Finding the biaxial strain in its plane that gives TiSn2S6 (single layer) a chosen electron affinity

We want the biaxial strain in its plane that brings the electron affinity of TiSn2S6 (single layer) to 5.877 eV, to within 0.004 eV. Calculations with PBE in VASP are used to find it. In this workflow the setting can take the values 0, +0.75, +1.5 and +2.25 % and nothing in between.

At +1.5 %, the first calculation gives 5.905 eV. This is above the target, and one run does not show which way to go, so a second run is made at +0.75 %. It gives 5.877 eV. With that, the target is reached within the tolerance and the workflow stops.